Search among crystals that contain aluminium for a crystal with a set Grüneisen parameter

Among 11 crystals that contain aluminium, a crystal with a Grüneisen parameter of 2.25, within 0.06, is sought. Candidates are calculated one after the other with PBEsol in Quantum ESPRESSO 7.5. For each candidate, the bulk modulus has been determined in earlier calculations. These values are collected in the table below.

```
candidate   structure  bulk modulus (GPa)
AlGa2Cu3O6       C2/m               174.7
Al2AsP           R-3m                98.3
AlCu3           Fm-3m               156.6
Li2AlPd         F-43m                74.7
AlIn2N3         P-3m1               201.7
ZnAl2Se4          I-4                42.8
TiAl2B6          R-3m               213.1
NbAlRu2       Heusler               250.6
AlRu2Mo       Heusler               262.5
AlInF6            R-3                24.6
GaAlAs2           R3m                70.7
```

In choosing candidates, use is made of earlier results for crystals that contain aluminium, in which a larger Grüneisen parameter was mostly found where the bulk modulus was higher.

A first calculation was made for AlIn2N3, giving 2.11. The value is too low. The search moves to a higher bulk modulus. For TiAl2B6, with 213.1 GPa, the result is 1.65. With TiAl2B6, the result moved in the wrong direction, contrary to the rule of thumb. The bulk modulus alone is evidently not decisive, and the search was carried on. Since the result was too low, AlRu2Mo was chosen next for its higher bulk modulus of 262.5 GPa. A value of 2.24 was obtained. With this result, the crystal sought is identified, and the search is stopped.